Finding the strain along [100] under uniaxial stress that gives MnPtTe2 (Pmma) a target mean nearest-neighbour distance

We look for the strain along [100] under uniaxial stress at which MnPtTe2 (Pmma) has a mean nearest-neighbour distance of 2.7521 Å, within 0.0010 Å, using PBEsol calculations in VASP. Calculations are available only at the following settings: -1, 0, +1 and +2 %.

Starting at 0 %, the run gives 2.7364 Å. The value so far is too low. Since stretching a crystal usually moves its atoms apart, the next run moves to +2 %, which gives 2.7520 Å. This lies within the tolerance of the target, so the search ends after two runs.